Which strain along [010] under uniaxial stress brings the volume per atom of TiSi (Pnma) to 14.64 Å³, within 0.01 Å³? Calculations with r2SCAN in the unnamed code can answer this. It should be said that the calculations are restricted to -1.5, 0, +1.5 and +3 %.

At 0 %, the calculation gives 14.74 Å³. At this point the result is too high. It is known that stretching a crystal usually gives it more volume, so the search moves to −1.5 %. This gives 14.65 Å³. This agrees with 14.64 Å³ within the tolerance, so no further runs are needed.